PBEsol calculations in VASP are used to find the pressure at which the change in volume per atom of FeNi3 (R-3m) equals -2.7 % to within 0.2 %. Runs are available at 3, 6, 9 and 12 GPa and at no other settings.

We begin at 9 GPa and obtain -3.8 %.

The result is lower than wanted. Which way to move is not yet known from one run, so the next calculation is at 6 GPa. It gives -2.6 %.

With this result inside the tolerance, we stop after two runs.

By interpolation between the runs, exactly -2.7 % would fall at roughly 6.25 GPa.